Which of the 11 crystals of four elements reaches a formation energy of -2.73 eV/atom, within 0.10 eV/atom? The candidates are calculated in turn with MACE-MPA-0, using MACE.

For each candidate, the mean nearest-neighbour distance has already been calculated. These values are collected in the following table.

```
candidate	structure	mean nearest-neighbour distance (Å)
Li2ZnGeO4	C2/m	1.9908
ZnCdHgTe3	Imm2	2.7903
In4Sb2AsP	Cm	2.6758
Al2Ni2CuRu	P-4m2	2.4620
Lu2ScNbO7	Cm	1.9784
Bi4SbIO4	C2/m	2.5068
In4CdAs4Se	R3m	2.6677
AgPt2IrMo4	Pmm2	2.7321
InCoCuAg	P3m1	2.6186
ZrTiSe3S	Amm2	2.5249
TaMo2CN2	Amm2	2.1840
```

Earlier results for crystals of four elements show that those with a larger mean nearest-neighbour distance mostly have a higher formation energy. This guides the choice of the next candidate.

1. Starting with Bi4SbIO4, the formation energy is found to be -0.96 eV/atom.
2. Too high. We move to a smaller mean nearest-neighbour distance and take Li2ZnGeO4, whose mean nearest-neighbour distance is 1.9908 Å. The result is -1.88 eV/atom.
3. This is too high, so a crystal with a smaller mean nearest-neighbour distance is chosen next: Lu2ScNbO7, with a mean nearest-neighbour distance of 1.9784 Å. It gives -3.47 eV/atom.

After three runs, the search ends without a match. The results so far, together with the rule that guided the search, place the wanted crystal at a mean nearest-neighbour distance between 1.9784 Å and 1.9908 Å, yet none of the remaining candidates falls within that interval. The closest result was obtained for Lu2ScNbO7, at -3.47 eV/atom.